A crystal with a set density among crystals of the CdI2 type

One at a time, 10 crystals of the CdI2 type are calculated with r2SCAN in the unnamed plane-wave code until one reaches a density of 4.82 g/cm³, within 0.40 g/cm³. The candidates and their known mean atomic masses:

| candidate | mean atomic mass (u) |
|---|---|
| TaMo2 | 124.3 |
| Cu2Au | 108.0 |
| Nb2W | 123.2 |
| Al2Pt | 83.0 |
| CdSi2 | 56.2 |
| V2B | 37.6 |
| CaSi2 | 32.1 |
| TiW2 | 138.5 |
| LiIn2 | 78.9 |
| Ag2Pt | 136.9 |

In earlier results for crystals of the CdI2 type, those with a higher mean atomic mass mostly have a higher density. The choice of candidate follows this trend.

The first candidate is Ag2Pt, with a density of 13.94 g/cm³. Above the target. Next is CdSi2, whose mean atomic mass is lower at 56.2 u, giving 4.69 g/cm³. This is the crystal the search was looking for.